Crystals that contain phosphorus: selection by minimum optical phonon frequency

Which of 14 crystals that contain phosphorus has a minimum optical phonon frequency of 99.71 cm⁻¹, within 5.00 cm⁻¹? To answer this, the minimum optical phonon frequency is calculated for one candidate at a time with PBEsol in the unnamed plane-wave code.

For each candidate, the bulk modulus is known from earlier calculations and is given here.

| candidate | structure | bulk modulus (GPa) |
|---|---|---|
| B4AsP3 | R3m | 162 |
| Zn2GaPN4 | I-4 | 195 |
| GaIn6P7 | R3 | 69 |
| B4PN3 | P3m1 | 253 |
| In3AsP2 | I-4m2 | 63 |
| GaIn5P6 | P3m1 | 68 |
| Ga6SbAsP4 | C222 | 75 |
| GaIn2AsP2 | Cm | 67 |
| InPO4 | I4_1/amd | 148 |
| In2BAsP2 | Cm | 80 |
| Al4AsP3 | R3m | 83 |
| Cd2SiSnP4 | I-4 | 73 |
| Al4PN3 | P3m1 | 151 |
| AlIn2AsP2 | Cm | 69 |

Among crystals that contain phosphorus, a higher bulk modulus has mostly gone with a higher minimum optical phonon frequency in earlier results. The choice of candidate follows this.

The first candidate is Zn2GaPN4, with a calculated minimum optical phonon frequency of 169.12 cm⁻¹. The value is above the target. Moving to a lower bulk modulus, the search turns to Al4AsP3 (83 GPa), which gives 67.38 cm⁻¹. This is too low, so a crystal with a higher bulk modulus comes next: InPO4, whose bulk modulus is 148 GPa. It gives 97.88 cm⁻¹. With this value inside the tolerance, the search is complete after three runs.